**Biaxial strain in the (11-20) plane required for a target volume per atom in TiVC2 (R-3m)**

At which biaxial strain in the (11-20) plane does the volume per atom of TiVC2 (R-3m) come to 9.68 Å³, within 0.03 Å³? Calculations with PBE in VASP are used to answer this. The available settings are limited to -2, -1, 0, +1 and +2 %.

At +2 %, the first calculation gives 9.82 Å³.

The last result is too high. Given that stretching a crystal usually gives it more volume, the search moves to +1 %. This setting yields 9.68 Å³. This meets the target within the tolerance. The search ends after two runs.